For BeCdTeSe (P3m1), the thickness of a film with (11-20) faces is varied until the electron affinity reaches 3.913 eV within 0.009 eV. Each run is a PBE calculation in the unnamed plane-wave code. At present, the runs are limited to 6.2, 8.3, 10.4 and 12.5 Å.

The first run, at 6.2 Å, gives 3.738 eV.
Starting from an end of the range produced a value that was too low, so all remaining candidates lie on one side. Next in line is 8.3 Å, with a result of 3.800 eV.
The last step went the right way but not far enough, so the next run goes further, to 12.5 Å. It gives 3.911 eV.
With the target of 3.913 eV met within the tolerance, the search ends.